Selecting from crystals of space group C2/m that contain palladium by Young's modulus

The aim is to find which of 10 crystals of space group C2/m that contain palladium has a Young's modulus of 219.52 GPa, to within 7.00 GPa. The Young's modulus is calculated for one candidate at a time with PET-OMat-S in UPET 0.3.1. The formation energy of each candidate, known from earlier calculations, is listed below.

| candidate | formation energy (eV/atom) |
|---|---|
| FeNi4Pd2 | 0.01 |
| Co6Pd | 0.04 |
| Ni3Pd2 | 0.03 |
| Fe3Ni2Pd | 0.01 |
| CuAgPd2 | −0.07 |
| CaLaPd4Ge4 | −0.78 |
| Co3PdSi8 | −0.40 |
| Na4PdPtAs4 | −0.42 |
| Cd4Pd3 | −0.23 |
| AuPd3Sn4 | −0.43 |

For crystals of space group C2/m that contain palladium, previous results suggest that the Young's modulus is mostly higher when the formation energy is higher, and the candidates are chosen with this in mind.

Starting with CaLaPd4Ge4, the result is 80.62 GPa. As the result is too low, the search moves to a higher formation energy, choosing Cd4Pd3 (−0.23 eV/atom). This gives 27.55 GPa. Cd4Pd3 goes against the expected trend, moving the result away from the target. Other factors besides the formation energy must matter. As the result is too low, the search moves to a higher formation energy, choosing Co6Pd (0.04 eV/atom). This gives 215.02 GPa. This is the crystal being sought, so the search ends here.